This search covers 14 crystals of space group C2/m. The goal is a maximum zone-centre phonon frequency without LO shift of 295.06 cm⁻¹ within 7.00 cm⁻¹, and we calculate candidates one at a time using PBE+D3(BJ) in VASP.

We already have the bulk modulus for all candidates from earlier calculations. Here they are:

```
candidate,bulk modulus (GPa)
BiBr3,10.66
CdHgCl4,20.96
Zr3Se4S2,36.83
AsPTe3,35.56
LiAsBr4,17.14
MgZnBr4,21.46
CdHgI4,17.68
CaMgH4O4,47.81
CaMg2Cl6,20.93
AsPSe3,34.15
InS,35.66
ZnCdBr4,21.43
LiBiBr4,15.05
PtSnSe2S2,38.45
```

Among crystals of space group C2/m, a higher bulk modulus has mostly gone with a higher maximum zone-centre phonon frequency without LO shift in earlier results. We use that to guide the choice.

The search begins with BiBr3. Its maximum zone-centre phonon frequency without LO shift is 164.77 cm⁻¹.

Too low a value calls for a higher bulk modulus. The candidate LiAsBr4, with 17.14 GPa, is calculated next and gives 288.25 cm⁻¹.

So this is the one, and no further candidates need checking.